## Searching among crystals of space group Fm-3m for a chosen volume per atom

We want a crystal with a volume per atom of 37.7 Å³, to within 0.9 Å³, from a list of 10 crystals of space group Fm-3m. The calculations, with PBE in GPAW, go one candidate at a time. The mean atomic mass needs no new calculation, since it is known for every candidate. Here it is.

| candidate | mean atomic mass (u) |
|---|---|
| Cu3Sn | 77.3 |
| CsTlCl3 | 88.7 |
| CsTlBr3 | 115.4 |
| ScTaGe2S6 | 56.4 |
| Na6AgAuO2 | 47.5 |
| Cs2LiLaBr6 | 89.1 |
| TiTl3F6 | 77.5 |
| HfNiF6 | 43.9 |
| RbKMn2F6 | 34.8 |
| CsTlF3 | 78.9 |

For crystals of space group Fm-3m, earlier results suggest a useful rule: where the mean atomic mass is higher, the volume per atom is mostly larger too. This helps decide which candidate to try. The calculation for CsTlBr3, the first candidate, gives 41.6 Å³. Too high, so we move to a lower mean atomic mass. The choice is Cs2LiLaBr6, whose mean atomic mass is 89.1 u, and its result is 37.4 Å³. This result is within the tolerance, and so this crystal is the answer to the search.